# The electronic permittivity of crystals of space group P-6m2: a targeted screening

The electronic permittivity of 12 crystals of space group P-6m2 is to be calculated with PBE in Quantum ESPRESSO, one candidate at a time, until one meets 2.35 within 0.20. For each candidate, the band gap has already been calculated, and these values are collected in the following table.

```
candidate,band gap (eV)
Y2Te2Se,0.62
Be2AlN2Cl,0.87
Tl3I2Br,2.00
Y2Te2S,0.77
La2BeP2Te,1.37
Cs3BrCl2,4.37
Mg2ZnO3,1.88
YHSe,1.54
Y2MgSe4,1.60
La2CdP2Te,1.18
Tl3BrCl2,2.20
RbCa4AsO3,1.34
```

Earlier results for crystals of space group P-6m2 show that those with a larger band gap mostly have a lower electronic permittivity, and this guided the choice of candidates. Starting with RbCa4AsO3, the calculated electronic permittivity is 4.34. With the result too high, the search moves to Tl3BrCl2, whose band gap of 2.20 eV is larger, and obtains 4.27. This is too high, so a crystal with a larger band gap comes next: Cs3BrCl2, whose band gap is 4.37 eV. It gives 2.44. That places it within the tolerance, and the search concludes after three runs.